### Search for a target longitudinal speed of sound among crystals of space group Amm2 that contain bismuth

We sought the crystal among 8 crystals of space group Amm2 that contain bismuth whose longitudinal speed of sound is 3.166 km/s, within 0.040 km/s. The longitudinal speed of sound was calculated for one candidate at a time with PBEsol in the unnamed plane-wave code.

Earlier calculations provide the mean nearest-neighbour distance for every candidate. These values are given in the following table.

```
candidate	mean nearest-neighbour distance (Å)
GaIn3BiAs3	2.627
AlInBi2	3.033
YBi3Se2O4	2.453
Al2In2BiP3	2.474
Al2In2BiAs3	2.556
Y3BiSe2O4	2.417
Sr2NbBiO6	2.023
AlIn3BiAs3	2.620
```

For crystals of space group Amm2 that contain bismuth, earlier results indicate that the longitudinal speed of sound is mostly lower where the mean nearest-neighbour distance is larger. The choice of candidates follows this trend. The first candidate was YBi3Se2O4, with a longitudinal speed of sound of 3.929 km/s. With the result above the target, we turned to AlInBi2, whose mean nearest-neighbour distance of 3.033 Å is larger. It yielded 3.153 km/s. It is therefore the crystal that was looked for. The search required two runs.